Here the task is to find, among 9 crystals that contain selenium, a crystal whose density is 4.826 g/cm³, with a tolerance of 0.090 g/cm³. Each candidate is calculated separately with CHGNet 0.3.0, running the chgnet package. The following table gives the mean atomic mass of the candidates, which is known beforehand.

| candidate | mean atomic mass (u) |
|---|---|
| ZnCdSeS (Pmm2) | 72.2 |
| ZnCdSe2 (P3m1) | 83.9 |
| SiSnSe2S2 (C2) | 61.5 |
| Lu2SeO2 (P-3m1) | 92.2 |
| Cd8SeS7 (P2/m) | 75.2 |
| FeCuSeO (P3m1) | 53.6 |
| Zn4CdSe5 (I-4m2) | 76.9 |
| CuSeO4 (Cmcm) | 34.4 |
| NaLi2TiCuSe4 (P-42m) | 51.6 |

Among crystals that contain selenium, a higher mean atomic mass has mostly gone with a higher density in earlier results, so I let that steer the search. For CuSeO4, the first candidate, I find 4.554 g/cm³. The result is too low. The next candidate should have a higher mean atomic mass, so I take NaLi2TiCuSe4, with 51.6 u, and obtain 3.371 g/cm³. With NaLi2TiCuSe4 the value went the wrong way, contrary to the rule of thumb. Clearly the mean atomic mass does not decide everything, and the search continues. Since the value lies below the target, I choose a crystal with a higher mean atomic mass. This is ZnCdSeS (72.2 u), which gives 4.849 g/cm³. The result lies within the tolerance of the target, which makes this the crystal I wanted.